We search 12 crystals that contain lead for one with a minimum direct gap of 1.1 eV to within 0.2 eV, computing each candidate in turn with HSEsol in VASP. All structures had been relaxed with r2SCAN prior to these calculations.

The mean atomic mass of each candidate is already known and listed below.

```
candidate,mean atomic mass (u)
NbPbNO2 (P4/mmm),69.2
Pb2TeS (P4/mmm),143.5
TiSnPb2O6 (P4/mmm),67.7
LiInPb2O6 (P-31m),63.2
Sr2ZrPbO6 (Fm-3m),57.0
Zn5PbTe5S (P3m1),100.3
TiSnPb2O6 (Fm-3m),67.7
Ge4PbO9 (C2),45.8
GeSn4PbTe6 (C2/m),126.7
Sr2HfPbO6 (P4/mmm),65.7
SiPbAs2 (I-42d),96.3
CsPbI3 (cubic perovskite),144.2
```

The choice of the next candidate follows a trend seen in earlier results for crystals that contain lead: a higher mean atomic mass mostly accompanies a smaller minimum direct gap.

1. The search begins with GeSn4PbTe6. Its calculated minimum direct gap is 0.4 eV.
2. Too low: the next candidate needs a lower mean atomic mass. Zn5PbTe5S, at 100.3 u, yields 1.2 eV.

After two runs, this crystal is identified as the one sought.